Finding the biaxial strain in the (001) plane that gives ZnO (P4_2/mnm) a chosen volume per atom

The task here is to find the biaxial strain in the (001) plane at which the volume per atom of ZnO (P4_2/mnm) comes to 12.652 Å³, within 0.020 Å³. We answer it by calculation with PET-MAD-S 1.6 in UPET. For this question the available settings are 0, +1, +2 and +3 %, and the answer must be drawn from among them.

Starting at 0 %, we find 12.306 Å³. It helps here to recall that stretching a crystal usually gives it more volume. The value obtained so far is too low, so the next run uses +2 %, on the side this indicates, and yields 12.544 Å³.

A linear estimate from the last two runs places the target near +2.9 %. We take the nearest available setting, +3 %, and obtain 12.664 Å³. The target of 12.652 Å³ is thus met within the tolerance, and the search ends.